We go through 11 films with (11-20) faces one at a time, computing the ionisation energy with RPBE in SIESTA 5.4.2, until one lands within 0.09 eV of 5.78 eV. Before these calculations, another method, PBEsol, relaxes the crystal structures. The band gaps of the candidates come from earlier calculations and are listed below.

| candidate | crystal structure | film | band gap (eV) |
|---|---|---|---|
| AlIn2AsP2(11-20) | P3m1 | 8.2 Å | 1.352 |
| Ga4InSb5(11-20) | R3m | 8.8 Å | 0.738 |
| GeTe(11-20) | R3m | 6.2 Å | 0.503 |
| GaInN2(11-20) | P3m1 | 10.1 Å | 0.912 |
| AlIn3P4(11-20) | P3m1 | 4.1 Å | 2.144 |
| Y2AlInN4(11-20) | P3m1 | 5.4 Å | 1.040 |
| LaLuY2O6(11-20) | P3m1 | 5.5 Å | 3.071 |
| MgZn3S4(11-20) | P3m1 | 9.6 Å | 3.264 |
| ZnHgSeS(11-20) | P3m1 | 8.1 Å | 1.701 |
| ZnHg4Se5(11-20) | R3m | 6.4 Å | 1.331 |
| MgCd3Se3S(11-20) | R3m | 8.5 Å | 2.058 |

The choice follows a trend from earlier results: in films with (11-20) faces, the band gap and ionisation energy mostly rise together, so a larger band gap points to a higher ionisation energy.

The calculation for AlIn2AsP2(11-20), our first pick, gives 5.10 eV. We need a higher value and turn to MgCd3Se3S(11-20), with a larger band gap of 2.058 eV. It returns 5.85 eV. That matches 5.78 eV, and the search ends with this crystal after two runs.